# Target density for FeSeS (Pmn2_1): search over the biaxial strain in the (100) plane

For FeSeS (Pmn2_1), the biaxial strain in the (100) plane is to be found at which the density comes to 6.514 g/cm³, with a tolerance of 0.020 g/cm³. The runs are done with PET-OMAD-S in UPET 0.3.1. Runs can be performed at the following settings only: -2.4, -1.2, 0, +1.2 and +2.4 %.

First, 0 % is tried. This gives 6.411 g/cm³. It is known that stretching a crystal usually lowers its density. With the current value too low, the search was therefore moved to -2.4 %, which gave 6.630 g/cm³. From a straight line through the last two results, the target is expected near -1.1 %. The run is made at -1.2 % and gives 6.517 g/cm³. With this, the target of 6.514 g/cm³ is met within the tolerance, and the search is ended.